### Screening crystals of space group Amm2 for a target maximum zone-centre phonon frequency without LO shift

Which of 12 crystals of space group Amm2 has a maximum zone-centre phonon frequency without LO shift of 331.63 cm⁻¹, within 30.00 cm⁻¹? The maximum zone-centre phonon frequency without LO shift is calculated for one candidate at a time with MACE-MPA-0 in MACE 0.3.16. The mean nearest-neighbour distance of each candidate is known from earlier calculations and is listed below.

| candidate | mean nearest-neighbour distance (Å) |
|---|---|
| Ni5CuBi2 | 2.5582 |
| Sc2TiFeO6 | 1.8980 |
| AlGaIn2Sb4 | 2.7370 |
| Ti4Cr4CN7 | 2.0305 |
| Ta5V3N8 | 2.1358 |
| Nb2Co5Ir | 2.5281 |
| Al7Co4CuRh2 | 2.4836 |
| ZrNbSi8Ge2 | 2.5228 |
| Zr2VCoH6 | 1.7946 |
| RbKTa2O6 | 2.1476 |
| SrSc4PbO8 | 2.1628 |
| Cd2SeSO8 | 1.6955 |

Previous calculations on crystals of space group Amm2 show that a lower maximum zone-centre phonon frequency without LO shift is mostly found together with a larger mean nearest-neighbour distance. The next candidate is chosen with this in mind. The first candidate is Cd2SeSO8, with a maximum zone-centre phonon frequency without LO shift of 1088.33 cm⁻¹. Being too high, the last result points to a larger mean nearest-neighbour distance. SrSc4PbO8, with 2.1628 Å, is calculated next and gives 600.22 cm⁻¹. On a linear estimate from the last two results, a mean nearest-neighbour distance of roughly 2.4199 Å is required. The nearest remaining candidate is Al7Co4CuRh2, at 2.4836 Å, which yields 351.51 cm⁻¹. Since the value is sufficiently close to the target of 331.63 cm⁻¹, this is the crystal that was being looked for. The search required three runs.